# Target lattice parameter c for ZnCd3Te4 (Amm2): search over share of Te replaced by Se

The question for ZnCd3Te4 (Amm2) is which share of Te replaced by Se gives a lattice parameter c of 12.19 Å within 0.04 Å. Runs with AM05 in SIESTA settle it. Runs are possible only at 0, 25, 50, 75 and 100 %, so the answer is limited to these settings.

The first run, at 50 %, gives 12.35 Å. The first value is too high, and one point gives no direction. The run at 75 % returns 12.17 Å. Two runs were needed. The final run at 75 % gives 12.17 Å, which meets the target.